Which strain along [0001] under uniaxial stress brings the mean nearest-neighbour distance of NiTe (NiAs type) to a set value?

For NiTe (NiAs type), find the strain along [0001] under uniaxial stress that gives a mean nearest-neighbour distance of 2.5735 Å, to within 0.0020 Å. You compute each setting with LDA in SIESTA. For this task, you pick your runs from -3, -2, -1 and 0 % and from nothing else.

A first calculation at 0 % gives 2.5991 Å. The current value is too high. From physics we know that stretching a crystal usually moves its atoms apart, so -2 % is the sensible next choice. It yields 2.5732 Å. This lies within the tolerance, so the search stops. An interpolation between the runs puts exactly 2.5735 Å at about -1.98 %.